# Selecting among crystals that contain copper by maximum zone-centre phonon frequency without LO shift

Among 10 crystals that contain copper, we want the one whose maximum zone-centre phonon frequency without LO shift lies within 9.00 cm⁻¹ of 146.15 cm⁻¹. We calculate the maximum zone-centre phonon frequency without LO shift for one candidate at a time with PET-OMat-S, using UPET 0.3.1. We already have the mean atomic mass for all candidates, as listed here.

```
candidate         mean atomic mass (u)
Al6NiCu (P-6m2)                   35.5
Fe3CoCuPd (Amm2)                  66.1
Co2NiCu (R-3m)                    60.0
In2CuAu2Sb (R3m)                 134.8
Al2Cu2Se3S (C2)                   56.3
InCu2Au (P4/mmm)                 109.7
AlCoCu (Pmmm)                     49.8
NbAlNiCu (P4mm)                   60.5
Co6Cu5Ru3 (P3m1)                  69.6
Mn3CuF8 (P-42m)                   31.7
```

We rely on a trend seen earlier for crystals that contain copper: where the mean atomic mass is higher, the maximum zone-centre phonon frequency without LO shift is mostly lower. This helps decide which candidate comes next. The first candidate is Al6NiCu, and its maximum zone-centre phonon frequency without LO shift comes out at 343.00 cm⁻¹. Too high. We move to a crystal with a higher mean atomic mass, namely InCu2Au (109.7 u), which gives 178.20 cm⁻¹. A straight line through the last two results suggests a mean atomic mass near 124.1 u. In2CuAu2Sb, at 134.8 u, is the nearest remaining candidate and yields 148.55 cm⁻¹. This crystal meets the target of 146.15 cm⁻¹ within the tolerance, so it is the one we were looking for, found after three runs.